Selecting from films that contain titanium by density of states near the Fermi level

This section looks for a crystal among 15 films that contain titanium whose density of states near the Fermi level is 0.616 states/eV per atom, within 0.030 states/eV per atom. Candidates are calculated one after another with PBE in VASP.

From earlier calculations, the candidates have the following values of the mean nearest-neighbour distance.

| candidate | crystal structure | film | mean nearest-neighbour distance (Å) |
|---|---|---|---|
| ZrTi4N5(001) | I4/m | 4.3 Å | 2.0936 |
| TiTa2Si6(001) | C222 | 19.8 Å | 2.5769 |
| ZrTiNi2Si4(100) | – | 8 Å, Zr at the surface | 2.4123 |
| Ti5Co2Cu3(100) | – | 8 Å, Co at the surface | 2.4815 |
| Ti2TaN3(110) | – | 9 Å, Ta at the surface | 2.1007 |
| TiMoN2(10-10) | P-3m1 | 9.9 Å | 2.0899 |
| TiAlRh2(110) | – | 8 Å, Ti at the surface | 2.5752 |
| ZrTi2N3(10-10) | P-3m1 | 5.4 Å | 1.9574 |
| ZrHfTiN3(010) | Imm2 | 4.5 Å | 2.1717 |
| TiMoCS(11-20) | P-6m2 | 6.4 Å | 2.1299 |
| TiMo(100) | Cmmm | 6.4 Å | 2.5860 |
| TiWO4(100) | Cmmm | 13.4 Å | 1.9278 |
| Ti2Sb(001) | I4/mmm | 7.4 Å | 2.7732 |
| Ti2Si3Ge(100) | C2 | 4.2 Å | 2.4668 |
| TiNiSi2(100) | – | 8 Å, Ti at the surface | 2.4027 |

Within films that contain titanium, earlier results point to a higher density of states near the Fermi level for those with a larger mean nearest-neighbour distance, in most cases. This serves as a guide in the search. A first calculation for ZrTi4N5(001) yields a density of states near the Fermi level of 0.498 states/eV per atom. Since the value is below the target, a candidate with a larger mean nearest-neighbour distance is chosen: TiMoCS(11-20), at 2.1299 Å. Its result is 0.612 states/eV per atom. The search ends here, since this crystal meets the target of 0.616 states/eV per atom.